MACE-MPA-0 calculations with MACE 0.3.16 locate the strain along [110] under uniaxial stress giving LaH3 (Fm-3m) a transverse strain of −0.266 % (tolerance 0.030 %). Calculations are available only at -1, -0.5, +0.5 and +1 %.

At −0.5 %, the result is 0.136 %. The result so far is too high. Given that a crystal that is stretched in one direction usually shrinks across it, +0.5 % is run next and yields −0.133 %. The linear estimate is about +0.99 %. Its nearest available setting, +1 %, returns −0.263 %. This meets the target of −0.266 % within tolerance, ending the search after three runs.